Goal: find the strain along [110] under uniaxial stress that gives Hf2TiSiO8 (I-4m2) a volume per atom of 11.407 Å³, to within 0.007 Å³. Each run is a PBEsol calculation in GPAW. We can only run the calculations at -2.4, -1.2, 0, +1.2 and +2.4 %.

At 0 %, the first run gives 11.479 Å³.

The value so far is too high. Since stretching a crystal usually gives it more volume, the next setting is -2.4 %. It gives 11.408 Å³.

The result meets the tolerance. We stop here.